**Finding the strain along [0001] under uniaxial stress that gives Rb3BrCl2 (P-6m2) the wanted mean nearest-neighbour distance**

Task: find the strain along [0001] under uniaxial stress at which the mean nearest-neighbour distance of Rb3BrCl2 (P-6m2) reaches 3.359 Å, within 0.002 Å. We answer this with MACE-MPA-0 calculations in MACE 0.3.16. You can run the calculation at -2.4, -1.2, 0, +1.2 and +2.4 %, but at no other setting.

The first run is at -2.4 %. It gives 3.350 Å.

The current value is too low. Because stretching a crystal usually moves its atoms apart, the next setting is -1.2 %. This run gives 3.359 Å. This lies within the tolerance. The search took two runs.